### Searching films that contain lanthanum for a target ionisation energy

This section searches 10 films that contain lanthanum for one whose ionisation energy is 4.09 eV, within 0.04 eV. Each candidate is calculated in turn with r2SCAN in the unnamed plane-wave code. For each candidate, the band gap is already known from earlier calculations and is given below.

| candidate | crystal structure | film | band gap (eV) |
|---|---|---|---|
| LaAs2(001) | P2_1/c | 10.2 Å | 0.5 |
| KLaTiO4(100) | P4/nmm | 5.7 Å | 2.8 |
| LiLaTiO4(100) | P4/nmm | 3.8 Å | 4.0 |
| LaZnPO(100) | P4/nmm | 6.0 Å | 0.9 |
| LaH3(110) | Fm-3m | 9.7 Å | 1.0 |
| LaInCu2O4(010) | C2/m | 7.3 Å | 1.7 |
| LaBiTeO2(100) | I4mm | 4.0 Å | 1.9 |
| LaAgSO(100) | P4/nmm | 16.4 Å | 1.4 |
| La2SeNF(110) | C2/m | 15.1 Å | 2.4 |
| La5As4P(100) | Immm | 8.6 Å | 0.4 |

Since earlier results for films that contain lanthanum show a larger band gap mostly going with a higher ionisation energy, the band gap is used to guide the choice.

The first candidate is LaInCu2O4(010), and its ionisation energy comes out as 4.23 eV. This is too high, so a crystal with a smaller band gap is next: LaAgSO(100), whose band gap is 1.4 eV. It gives 4.09 eV. This crystal is the one that was looked for, and the search ends after two runs.